**Matching a target minimum direct gap within a set of crystals that contain oxygen**

The question here is which of 13 crystals that contain oxygen has a minimum direct gap of 3.3 eV to within 0.1 eV. We calculate the minimum direct gap candidate by candidate with r2SCAN, using the unnamed plane-wave code.

For reference, the table below lists the formation energy of each candidate, taken from earlier calculations.

```
candidate    structure  formation energy (eV/atom)
Mg2TaSb3O12       Cmm2                      -2.242
InGaZnO4          Imma                      -1.850
KLaTiO4         P4/nmm                      -3.268
MgSc2HfO6           R3                      -3.622
Si3GeO8           P2/m                      -2.594
Ga2MoO6       P4_2/mnm                      -2.011
Mg2Sb3AsO12       Cmm2                      -1.873
LuYV2O8            I-4                      -3.254
BaZr2PbO6       P4/mmm                      -3.129
Ba2ScTaO6        Fm-3m                      -3.505
BaSc2ZrO6       P4/mmm                      -3.177
Ba3ZrSn2O9      P4/mmm                      -2.848
LaAl2BiO6          R32                      -2.927
```

Earlier results for crystals that contain oxygen show that those with a higher formation energy mostly have a smaller minimum direct gap, and we use this to guide the choice among them. The first candidate is MgSc2HfO6, with a minimum direct gap of 5.2 eV. Being above the target, this calls for a candidate with a higher formation energy. Ba3ZrSn2O9, at -2.848 eV/atom, gives 2.6 eV. A straight line through the last two results puts the target at a formation energy of about -3.056 eV/atom. Of the candidates left, BaZr2PbO6 comes nearest, with -3.129 eV/atom, and it gives 3.9 eV. The last two results, joined by a straight line, suggest a formation energy of about -2.999 eV/atom. Among the remaining crystals, LaAl2BiO6 with -2.927 eV/atom is closest. Its result is 3.3 eV. This meets the target of 3.3 eV within the tolerance, so the search ends with this crystal.